## Adjustment of biaxial strain in the (0001) plane to reach a specified in-plane stress for NbMoSe2S2 (P-6m2)

For NbMoSe2S2 (P-6m2), the biaxial strain in the (0001) plane yielding an in-plane stress of 3.0 GPa to within 0.7 GPa is sought. rev-vdW-DF2 calculations with VASP 6.6.1 are used for this purpose. The search was confined to the discrete settings -3, -1.5, +1.5 and +3 %.

An initial run at -1.5 % yields -3.5 GPa. The current value was too low. Given that more stretching needs more tensile stress, a run at +1.5 % was carried out, and 3.1 GPa was found. The target of 3.0 GPa is thus met within the tolerance, and no further runs were required. Interpolation between the runs places a value of exactly 3.0 GPa at about +1.45 %.